### Finding the biaxial strain in the (0001) plane at which PtSe2 (CdI2 type) has the required Fermi velocity

At which biaxial strain in the (0001) plane does the Fermi velocity of PtSe2 (CdI2 type) reach 4.700 ×10⁵ m/s, within 0.010 ×10⁵ m/s? This is answered with PBE+D3(BJ) calculations in VASP. Calculations can be carried out only at the following settings: -1.5, -0.75, 0, +0.75 and +1.5 %.

At −1.5 %, the first run gives 4.466 ×10⁵ m/s. With the first run at the end of the available range and its result too low, all remaining candidates lie on one side. −0.75 % is tried next and gives 4.543 ×10⁵ m/s.

A straight line through the last two runs reaches the target at about +0.78 %. The nearest available setting is +0.75 %, which gives 4.648 ×10⁵ m/s. The last two runs, joined by a straight line, put the target near +1.49 %. +1.5 % is the closest available setting and gives 4.698 ×10⁵ m/s. The search is complete, since this value is within the tolerance.